## Looking through crystals that contain barium for a given band gap

Out of 14 crystals that contain barium, we look for one with a band gap of 2.53 eV, within 0.10 eV, and compute the band gap one candidate at a time with PBE in CP2K 2026.2. The table below collects the formation energy of each candidate, as earlier calculations give it.

| candidate | structure | formation energy (eV/atom) |
|---|---|---|
| Ba3TiO5 | I4/mcm | -2.89 |
| BaMgTi2O6 | Pmm2 | -2.92 |
| BaTaInSi2 | Cmmm | -0.02 |
| Ba2HfO4 | I4/mmm | -3.20 |
| Ba2ScBiO6 | P4/mmm | -2.35 |
| BaHfAl2O6 | R32 | -2.88 |
| Ba3Ti2SnO9 | Cmmm | -2.74 |
| BaCaTi2O6 | R3m | -3.09 |
| K2Ba3Sr3 | R3m | 0.10 |
| Ba2SrZr2SnO9 | P3m1 | -2.89 |
| BaSr2Sn3O9 | P4/mmm | -2.04 |
| Ba2NbCoO6 | P4/mmm | -2.39 |
| BaReO3 | P6_3/mmc | -1.95 |
| Ba2SnPbO6 | P4/mmm | -1.84 |

Among crystals that contain barium, a higher formation energy mostly goes with a smaller band gap, judging by earlier results. That guides our choice here.

We begin with Ba2ScBiO6 and get 0.00 eV. The result is below the target, so we go for a lower formation energy. With Ba2HfO4, at -3.20 eV/atom, we get 3.56 eV. A straight line through the last two results aims at a formation energy near -2.95 eV/atom. So we run BaMgTi2O6, whose formation energy of -2.92 eV/atom is the closest left, and get 2.58 eV. This crystal fits 2.53 eV, and the search ends here after three runs.